Among 14 films with (11-20) faces that contain sulfur, we look for a band gap of 1.850 eV, to within 0.100 eV, running PBE in CP2K 2026.2 for one candidate after another.

Each candidate's mean nearest-neighbour distance, known from earlier calculations, is shown in the table.

<table>
<tr><th>candidate</th><th>crystal structure</th><th>film</th><th>mean nearest-neighbour distance (Å)</th></tr>
<tr><td>ZnCdSeS(11-20)</td><td>P3m1</td><td>4.1 Å</td><td>2.37</td></tr>
<tr><td>Ni2SeS(11-20)</td><td>P-6m2</td><td>7.1 Å</td><td>2.26</td></tr>
<tr><td>Cd2SeS(11-20)</td><td>R3m</td><td>8.6 Å</td><td>2.55</td></tr>
<tr><td>Ca3Se2S(11-20)</td><td>P-6m2</td><td>4.1 Å</td><td>2.75</td></tr>
<tr><td>Ta10C3S5N2(11-20)</td><td>–</td><td>8 Å, N at the surface</td><td>2.22</td></tr>
<tr><td>CdZnS2(11-20)</td><td>R3m</td><td>4.0 Å</td><td>2.33</td></tr>
<tr><td>Sn2SeS(11-20)</td><td>R-3m</td><td>4.2 Å</td><td>2.71</td></tr>
<tr><td>ScCuS2(11-20)</td><td>P3m1</td><td>3.7 Å</td><td>2.31</td></tr>
<tr><td>ZnHgS2(11-20)</td><td>P3m1</td><td>5.9 Å</td><td>2.36</td></tr>
<tr><td>SnPbSeS(11-20)</td><td>R3m</td><td>6.4 Å</td><td>2.67</td></tr>
<tr><td>Al2CS(11-20)</td><td>R3m</td><td>10.4 Å</td><td>2.01</td></tr>
<tr><td>BaHfS3(11-20)</td><td>P3m1</td><td>8.9 Å</td><td>2.56</td></tr>
<tr><td>Ta10B2C3S5(11-20)</td><td>–</td><td>8 Å, B at the surface</td><td>2.25</td></tr>
<tr><td>Ta10Si2C3S5(11-20)</td><td>–</td><td>8 Å, Si at the surface</td><td>2.28</td></tr>
</table>

The choice is guided by earlier results for films with (11-20) faces that contain sulfur: where the mean nearest-neighbour distance is larger, the band gap is mostly larger too.

1. For ScCuS2(11-20), the first candidate, the band gap is 1.662 eV.
2. That is too low, so a crystal with a larger mean nearest-neighbour distance is next: ZnHgS2(11-20), whose mean nearest-neighbour distance is 2.36 Å. It gives 1.831 eV.

The search ends here, after two runs: this crystal meets the target, 1.850 eV.